Screening of crystals of space group R3m that contain chlorine for a given formation energy

Objective: a formation energy of -0.96 eV/atom ± 0.03 eV/atom among 11 crystals of space group R3m that contain chlorine. Method: PBE in VASP, one candidate per run. Starting point: mean nearest-neighbour distance per candidate, from earlier calculations.

| candidate | mean nearest-neighbour distance (Å) |
|---|---|
| CsLiICl | 3.1016 |
| CsKICl | 3.4468 |
| NaLiBrCl | 2.7433 |
| CsRbCl2O6 | 1.8399 |
| LiYNCl | 2.4212 |
| CsRbICl | 3.5458 |
| LaCuPCl | 2.3206 |
| CsNaICl | 3.2471 |
| Cs2PtI3Cl3 | 2.8132 |
| NaAgBrCl | 2.8490 |
| Cs2IrI3Cl3 | 2.8074 |

Guiding rule, from earlier results for crystals of space group R3m that contain chlorine: the mean nearest-neighbour distance and the formation energy mostly move in opposite directions, so a larger mean nearest-neighbour distance points to a lower formation energy.

Starting with CsLiICl, the calculated formation energy is -1.58 eV/atom.

The value falls short of the target. Next is LaCuPCl, which has a smaller mean nearest-neighbour distance (2.3206 Å). Result: -0.96 eV/atom.

The search ends here with this crystal. Total: two runs.